The question is which of 12 crystals that contain cerium has a formation energy of -3.510 eV/atom, to within 0.100 eV/atom. The formation energy is calculated for one candidate at a time with PBEsol in VASP.

From earlier work, the mean nearest-neighbour distance of each candidate is as follows.

```
candidate     structure  mean nearest-neighbour distance (Å)
CePd2Si2         I4/mmm                               2.5460
Ce2BeAs2Te        P-6m2                               2.5343
Ce2GaSb4As         I4mm                               3.1124
Ce2HfO6          I4/mmm                               2.2631
CeFeRu             Imma                               2.6072
CeZr               R-3m                               3.2025
CeMg2       cubic Laves                               3.1773
Ce3Hg            I4/mmm                               3.2458
CeLu2YO6            R32                               2.1724
CeTiS2             R-3m                               2.5648
Li3Ce2Ag           R-3m                               2.8692
CeZn2In3Rh        P-4m2                               2.7862
```

As a guide: in earlier results for crystals that contain cerium, a larger mean nearest-neighbour distance usually came with a higher formation energy.

First up is CePd2Si2, which gives -0.936 eV/atom. Since that is too high, CeLu2YO6 is run next for its smaller mean nearest-neighbour distance (2.1724 Å). It gives -3.529 eV/atom. That matches the target of -3.510 eV/atom. Search closed after two runs.